## Finding the share of Ba replaced by Sr that gives BaO (rock salt) a chosen mean nearest-neighbour distance

This search uses PBE in Quantum ESPRESSO to find the share of Ba replaced by Sr at which BaO (rock salt) reaches a mean nearest-neighbour distance of 2.71 Å within 0.01 Å. Only a fixed set of settings is available for the runs, namely 0, 25, 50, 75 and 100 %.

We begin at 25 % and obtain 2.75 Å. The value is too high so far. Since one result says nothing about the direction, we try a second setting, 50 %, and obtain 2.71 Å. This result meets the target within the tolerance, so we stopped the search at this point.